Which of 8 lithium vacancies has a defect formation energy of 0.8 eV, within 0.1 eV? We calculate the defect formation energy with r2SCAN in GPAW, one candidate at a time.

Earlier calculations give the outward shift of the neighbours of each candidate:

\begin{tabular}{lrrr}
\hline
candidate & crystal structure & defect & mean outward shift of neighbours (Å) \\
\hline
Li & bcc & Li vacancy, cell of 31 atoms & -0.2 \\
LiC6 & P6/mmm & Li vacancy, cell of 41 atoms & 0.0 \\
Li3In & I4/mmm & Li vacancy (site 2 of 2), cell of 31 atoms & 0.0 \\
LiBr & rock salt & Li vacancy, cell of 53 atoms & 0.1 \\
Li2S & antifluorite & Li vacancy, cell of 47 atoms & 0.1 \\
Li3Pb & Fm-3m & Li vacancy (next to 8 Li), cell of 31 atoms & -0.1 \\
LiC & Immm & Li vacancy, cell of 31 atoms & 0.1 \\
Li2Si & R-3m & Li vacancy (11-fold site), cell of 23 atoms & -0.1 \\
\hline
\end{tabular}

For lithium vacancies, earlier results link a larger outward shift of the neighbours to a higher defect formation energy in most cases. The search uses this to pick candidates. The first calculation treats the Li vacancy in Li3Pb and yields 0.6 eV. The value is too low. Next comes the Li vacancy in LiC6, with a larger outward shift of the neighbours of 0.0 Å, and it gives 0.2 eV. The result for the Li vacancy in LiC6 moves away from the target, against the rule of thumb, so the outward shift of the neighbours does not decide everything. Since the value is too low, we choose the Li vacancy in LiBr, whose outward shift of the neighbours is larger at 0.1 Å. Its result is 0.8 eV. This crystal meets the target of 0.8 eV. The search ends after three runs.